Searching crystals that contain vanadium for a crystal with the bulk modulus I need

Among 11 crystals that contain vanadium, I looked for one with a bulk modulus of 160 GPa (within 6 GPa), calculating the candidates one after another with PET-OMat-S in UPET.

Here are the values of volume per atom for the candidates, all from earlier calculations:

| candidate | structure | volume per atom (Å³) |
|---|---|---|
| RbLaV2O6 | Fm-3m | 12.1 |
| VNiPt | Imm2 | 13.1 |
| VCr5Co4 | P4/mmm | 11.7 |
| TaVAsP | Imm2 | 15.7 |
| TiVCr4C4 | C2/m | 9.8 |
| MgVPBr | P4/mmm | 19.2 |
| HfTaNbVO8 | Cmm2 | 12.2 |
| Ta2NbVN4 | Pmm2 | 10.5 |
| Zr3V2MoSi3 | Amm2 | 16.6 |
| VMoB2 | Amm2 | 9.7 |
| Ti2V2SiGe3 | Fmm2 | 15.1 |

Among crystals that contain vanadium, earlier results indicate that a larger volume per atom usually goes with a lower bulk modulus. That trend is used to guide the search.

1. Starting with RbLaV2O6, the calculation gives 168 GPa.
2. Being too high, this calls for a candidate with a volume per atom that is larger. HfTaNbVO8, at 12.2 Å³, gives 196 GPa.
3. The result for HfTaNbVO8 moved away from the target, against the rule of thumb, so the volume per atom is evidently not all that matters. The search continues regardless. As the result lies above the target, the search continues with VNiPt, where the volume per atom is larger at 13.1 Å³, and obtains 222 GPa.
4. This is a step away from the target for VNiPt, which the rule of thumb did not predict, so the volume per atom is not the whole story. The search continues with the remaining candidates. As the result lies above the target, the search continues with TaVAsP, where the volume per atom is larger at 15.7 Å³, and obtains 162 GPa.

This crystal fits the requirement, so no further candidates need to be checked.